This search looks for the share of Ga replaced by Al at which the shear modulus of Ga6PN5 (Cm) comes to 79.5 GPa, within 0.6 GPa, using SevenNet-l3i5 in SevenNet 0.13.0. For this question, the workflow performs runs at 0, 33.3, 50, 83.3 and 100 % and at no intermediate setting.

Starting at 50 %, the calculation gives 71.5 GPa. To find the direction after a result below the target, we run at 0 % and obtain 67.0 GPa. The last step went the wrong way, so the next run moves to the other side, to 83.3 %. It gives 76.2 GPa. The last step moved in the right direction but not far enough, so the next run goes further, to 100 %. It gives 79.2 GPa. That is within the tolerance, which ends the search after four runs.